The task is to find, among 10 crystals that contain cadmium, one whose effective electron mass is 0.54 mₑ to within 0.01 mₑ. Each candidate is calculated separately with PBE in FLEUR MaX-R8.1. The geometry of each crystal was taken from a previous relaxation with PBEsol.

The table below lists the band gap of every candidate, taken from earlier calculations.

| candidate | structure | band gap (eV) |
|---|---|---|
| Mg2ZnCdO4 | R-3m | 1.85 |
| CdPbSe2 | R-3m | 0.36 |
| CdTe | zinc blende | 0.75 |
| CdSe | zinc blende | 0.60 |
| CdF2 | fluorite | 3.12 |
| LiCdP | half-Heusler | 0.74 |
| CaZn2CdO4 | Amm2 | 0.91 |
| CaCdO2 | P-4m2 | 1.43 |
| Cd3Se2S | I-4m2 | 0.73 |
| SrCdF4 | R-3m | 4.24 |

For crystals that contain cadmium, earlier results show that band gap and effective electron mass mostly rise together: a larger band gap usually means a larger effective electron mass. The choice follows from this.

First, CdF2 is calculated. The result is 0.38 mₑ. To bring the value up, we pick a crystal whose band gap is larger: SrCdF4, at 4.24 eV. The result is 0.54 mₑ. Since this result lies within the tolerance, this crystal is the one sought.